The target is a volume per atom of 29.130 Å³ for NaYBi6 (P4/mmm), with a tolerance of 0.020 Å³. We vary the biaxial strain in the (001) plane and compute each setting with PET-OMAD-S in UPET. The setup permits runs at -3, -2, -1 and 0 %. No intermediate or further settings enter the calculation.

At -1 %, the first calculation yields 28.973 Å³.
So far the value is too low. We know that stretching a crystal usually gives it more volume. The next run therefore uses 0 % and returns 29.121 Å³.
With this result inside the tolerance around the target of 29.130 Å³, the search concludes after two runs.